### Search among crystals of space group R-3m for a chosen Debye temperature

Among 14 crystals of space group R-3m, one is sought whose Debye temperature lies within 20.00 K of 362.32 K. Candidates are calculated one after the other, using MACE-MPA-0 in MACE.

The table lists the mean nearest-neighbour distance of each candidate, taken from earlier calculations.

```
candidate   mean nearest-neighbour distance (Å)
IrMo                                     2.7609
Co4AgPd3                                 2.6709
Pb2SeS                                   3.0437
Cu7Mo6                                   2.4948
ZrHfO4                                   2.2014
Li2NbCr3O8                               2.0109
TiMoN2                                   2.1269
Sc5Al2N7                                 2.1848
MoSn3S8                                  2.5212
Hf2Nb2MoC5                               2.2586
Ti2Co3Pt3                                2.6739
TiTaSi2                                  2.5267
RbPt2S3                                  2.5453
Co2Cu3                                   2.5088
```

Earlier results for crystals of space group R-3m show that a larger mean nearest-neighbour distance mostly goes with a lower Debye temperature. This guides the choice of candidates.

The first candidate is Li2NbCr3O8. Its Debye temperature comes out at 485.73 K.

The result is above the target. The next candidate should have a larger mean nearest-neighbour distance. ZrHfO4, at 2.2014 Å, gives 500.80 K.

The run for ZrHfO4 went the wrong way. The mean nearest-neighbour distance evidently does not settle the outcome by itself. As the result is too high, we proceed to Cu7Mo6, whose mean nearest-neighbour distance of 2.4948 Å is larger. The calculation gives 402.16 K.

By a straight line through the last two results, the target lies at a mean nearest-neighbour distance of about 2.6133 Å. Among those not yet calculated, Co4AgPd3 is closest, with 2.6709 Å. Its result is 369.58 K.

The search ends with this crystal, after four runs. Its result is within the tolerance.